The target is a lattice parameter a of 3.960 Å for Al2Ni2CuRu (P-4m2), within 0.010 Å. To find the pressure that gives it, runs with PBE in SIESTA 5.4.2 were made. For this search, the permitted settings are 0, 5, 10 and 20 GPa and no others.

A first run at 0 GPa results in 4.165 Å. It is known that pressure usually shortens the lattice parameters. As the current value is too high, the next setting is 5 GPa, and it gives 4.106 Å. A straight line through the last two runs reaches the target at about 17.4 GPa. The nearest available setting is 20 GPa, which gives 3.965 Å. Since the result falls within the tolerance of the target, the search ends.

All runs described above are listed below in the order in which they were made.

| pressure (GPa) | a (Å) |
|---|---|
| 0 | 4.165 |
| 5 | 4.106 |
| 20 | 3.965 |